**A search over crystals of space group P4/mmm for a set density**

The task is to find, among 11 crystals of space group P4/mmm, a crystal whose density is 4.3 g/cm³. A deviation of 0.1 g/cm³ is allowed. The calculations use CHGNet 0.3.0 in the chgnet package, one crystal after another.

For every candidate we already know the mean atomic mass. The table gives it.

| candidate | mean atomic mass (u) |
|---|---|
| Ba2NbFeO6 | 52 |
| ZrSnPb2O6 | 72 |
| La2TiRuO6 | 52 |
| Sr2HfTiO6 | 50 |
| TiSnPb2O6 | 68 |
| Ca2NbMnO6 | 32 |
| La2YAlO6 | 49 |
| TaO2F | 58 |
| BaCaTi2O6 | 37 |
| HfSnPb2O6 | 81 |
| YAl2InAs4 | 70 |

Earlier results for crystals of space group P4/mmm show that those with a higher mean atomic mass mostly have a higher density. We use this to choose the next candidate.

First we calculate Sr2HfTiO6. This gives 6.2 g/cm³.

The value exceeds the target. Next is Ca2NbMnO6, with a lower mean atomic mass, namely 32 u. The calculation gives 4.2 g/cm³.

This crystal is the one we were looking for.